I searched 12 crystals that contain tin for a minimum direct gap of 1.68 eV within 0.07 eV. The minimum direct gap of each candidate was computed individually with PBEsol+D3(BJ) in GPAW 26.7.0. I took the structures from an earlier relaxation with r2SCAN.

The mean atomic mass of each candidate is already known and is listed below.

```
candidate	structure	mean atomic mass (u)
SnSiO4	P-6m2	35
Ga4SnSe7	Pc	79
SnSiO4	Pmma	35
SnSiO4	P-42_1m	35
GeSnO4	C2	43
ZnSn2PbO6	R3	61
Zn5SnTe6	P3m1	101
SnSe2	C222_1	92
GeSn3O8	Immm	46
SrSnO3	P6_3mc	51
SnBiPS6	R3	61
NaLaSn2O6	P4/mmm	50
```

In earlier results for crystals that contain tin, those with a higher mean atomic mass mostly had a smaller minimum direct gap. I relied on this when choosing the next candidate. A first calculation for Zn5SnTe6 gave 0.91 eV. With the result too low, a lower mean atomic mass was called for, and Ga4SnSe7 (79 u) came next, giving 1.68 eV. Its value matches the target of 1.68 eV within the tolerance, so this is the crystal I was looking for.